### Finding a given ionisation energy among films that contain aluminium

The target is an ionisation energy of 6.23 eV, within 0.04 eV, among 11 films that contain aluminium. Each candidate's ionisation energy is calculated in turn with PBEsol in Quantum ESPRESSO. Earlier calculations already give the band gap of every candidate. They are listed below.

| candidate | crystal structure | film | band gap (eV) |
|---|---|---|---|
| Al5As3P2(100) | I-4m2 | 4.0 Å | 1.896 |
| AlGa3SbAs3(010) | Cm | 8.2 Å | 0.837 |
| Al2CO(11-20) | R3m | 6.5 Å | 0.316 |
| AlP(11-20) | wurtzite | 7.7 Å | 1.795 |
| GaAlN2(11-20) | P3m1 | 4.7 Å | 1.615 |
| La2AlGaO6(100) | I4/m | 10.8 Å | 3.325 |
| Al3Ga2InAs6(010) | Cm | 18.3 Å | 0.816 |
| Sr3AlN3(0001) | P6_3/m | 13.3 Å | 0.567 |
| AlInAsP(11-20) | R3m | 8.2 Å | 1.228 |
| Al2Ga3P5(11-20) | R3m | 3.9 Å | 1.913 |
| AlGa2In2P5(010) | Cm | 5.9 Å | 0.488 |

For films that contain aluminium, earlier results show a higher ionisation energy mostly in those with a larger band gap. The search follows this.

The first candidate is Al5As3P2(100), with an ionisation energy of 5.70 eV.

Below the target. Al2Ga3P5(11-20) has a larger band gap, 1.913 eV, and gives 5.76 eV.

The result is below the target, so I took La2AlGaO6(100), with a larger band gap of 3.325 eV. It gives 6.23 eV.

So this crystal is the one that was wanted, and no further candidates need to be checked.